We search 11 crystals of space group R3 that contain oxygen for a density of 6.9 g/cm³, allowing 0.1 g/cm³ either way. One candidate at a time, the density is calculated with PBE+D3(BJ) in VASP 6.6.1.

The following table gives the known mean atomic mass for every candidate.

```
candidate  mean atomic mass (u)
AlGa3O6                    33.2
MgSO                       24.1
SnSb2O6                    50.9
PbSb2O6                    60.7
AlGaBi2O6                  61.1
ZnCdP2O6                   33.6
MgSeO                      39.8
ZnPO3                      28.9
MgTeO                      56.0
CdPO3                      38.3
GaIn3O6                    51.0
```

Earlier results show that, for crystals of space group R3 that contain oxygen, the density is mostly higher where the mean atomic mass is higher. This is the rule we use to pick candidates.

Our first calculation is for AlGa3O6, with a result of 5.8 g/cm³.

That is too low, so next we take a crystal with a higher mean atomic mass: MgSeO, whose mean atomic mass is 39.8 u. It gives 4.5 g/cm³.

The result for MgSeO moved away from the target, against the rule of thumb, so mean atomic mass is not all that matters. The search goes on. We are too low, which points to a crystal with a higher mean atomic mass. With 56.0 u, MgTeO fits, and it gives 5.5 g/cm³.

The result is below the target. We therefore move to a higher mean atomic mass and try AlGaBi2O6 (61.1 u), which gives 8.7 g/cm³.

Joining the last two results with a straight line points to a mean atomic mass of about 58.2 u. Among the remaining crystals, PbSb2O6 is closest with 60.7 u. It yields 6.9 g/cm³.

This is the crystal that meets the target, found after five runs.